For SnO (P4/nmm), the biaxial strain in the (001) plane is sought at which the band gap equals 0.178 eV to within 0.030 eV. The runs use AM05+SOC in Elk 10.4.9. The crystal structures had been relaxed beforehand with PBE+D3(BJ). Calculations can be done at 0, +1.2, +2.4 and +3.6 % and at no other setting.

Starting at 0 %, the result is 0.000 eV. A value that is too low at the outermost setting leaves a single direction open. The search therefore continues with +1.2 % and obtains 0.169 eV. This is within the tolerance, and the search ends.